# Finding the biaxial strain in the (100) plane that gives Ge (P4_32_12) the wanted band gap

For Ge (P4_32_12), the band gap should come to 0.86 eV, within 0.03 eV, and the task is to find the biaxial strain in the (100) plane that does this. Calculations are made with TASK in VASP. Before these calculations, all structures were relaxed with HSE06. For reference, the settings that can be run are -1.5, 0, +1.5 and +3 %. Values in between cannot be computed directly.

First run: at 0 %, the value is 1.08 eV. That is too high. With one run it is not yet clear which way to go, so a second run is made at +3 %. It gives 0.77 eV. A straight line through the last two runs reaches the target at about +2.1 %. The nearest available setting is +1.5 %, which gives 0.93 eV. The search ends without a match. The target of 0.86 eV lies between the results of +1.5 % and +3 %, which are neighbours among the available settings, yet both fall outside the tolerance. +1.5 % comes closest, at 0.93 eV. Interpolating linearly between the two gives about +2.2 % for the target.

The runs described so far are listed below in the order in which they were done.

```
strain (%)	band gap (eV)
0	1.08
3	0.77
1.5	0.93
```